### Finding a set density of states near the Fermi level among crystals that contain rhodium

Search over 9 crystals that contain rhodium for a density of states near the Fermi level of 0.7 states/eV per atom, within 0.1 states/eV per atom. Method: LDA. Program: FLEUR MaX-R8.1. One candidate per run. The calculations use structures relaxed beforehand with r2SCAN.

The mean atomic mass is known for all candidates and is given here.

```
candidate            mean atomic mass (u)
Al3Rh (P6_3/mmc)                       46
Al4Co2RhRu (I4/mmm)                    54
Cu7Rh (Fm-3m)                          68
Al5Ni3CuRh (P4mm)                      48
RhW (Pmma)                            143
Al3Ni2Rh (P-3m1)                       50
Al4NiCuRhRu (Pmm2)                     54
BaRh2As2 (I4/mmm)                      99
NiPt2Rh (P3m1)                        138
```

In earlier data on crystals that contain rhodium, candidates whose mean atomic mass is higher mostly also have a density of states near the Fermi level that is higher. The next pick relies on this.

Run 1 is Al4NiCuRhRu. Its density of states near the Fermi level comes out as 0.5 states/eV per atom.

Too low, so the search moves to a higher mean atomic mass. Cu7Rh has 68 u and gives 0.5 states/eV per atom.

Too low. Next is a crystal with a higher mean atomic mass, BaRh2As2 at 99 u. Result: 0.7 states/eV per atom.

This is the one that was looked for, with the target of 0.7 states/eV per atom met.